We looked for the biaxial strain in the (10-10) plane that brings the density of Al2Ga6TeSe7 (P3m1) to 4.803 g/cm³ (tolerance 0.008 g/cm³), calculating with r2SCAN+D3(BJ) in GPAW 26.7.0. The settings open to us are limited to -1, -0.5, 0, +0.5 and +1 %.

The run at 0 % comes out at 4.728 g/cm³. The value so far is too low. Since stretching a crystal usually lowers its density, the next run uses −1 %, which gives 4.806 g/cm³. That is within the tolerance of the target, so the search stops here.